Finding the biaxial strain in the (001) plane that gives Sn4TeSeS2 (Pm) the wanted band gap

Let's find, for Sn4TeSeS2 (Pm), the biaxial strain in the (001) plane at which the band gap is 0.753 eV, allowing 0.010 eV either way. The calculations are done with optB88-vdW in VASP. One thing to keep in mind is that the structures were relaxed beforehand with a different method, rVV10. Here the choice is fixed in advance: a run is possible at -2.4, -1.2, 0, +1.2 and +2.4 % and at no other setting.

At 0 %, the first calculation comes out at 0.594 eV. This falls short of the target. One result alone doesn't tell us which way to go, so a second run at +2.4 % follows and gives 0.753 eV. Here the result is inside the tolerance, and the search is done after two runs.